At which pressure does the mean nearest-neighbour distance of VTe2 (P6_3mc) reach 2.696 Å, within 0.001 Å? Calculations with rev-vdW-DF2 in VASP are used to find it. The available settings are 0, 0.5, 1 and 2 GPa, and runs at any other setting are not possible.

A first calculation at 2 GPa yields 2.675 Å. The search moves to 0.5 GPa, because the value is too low and pressure usually brings the atoms closer together. At 0.5 GPa the result is 2.690 Å. A linear estimate from the last two runs puts the target near -0.10 GPa. The next run is at 0 GPa, the closest setting available, and gives 2.695 Å. That meets the target of 2.696 Å. Search complete.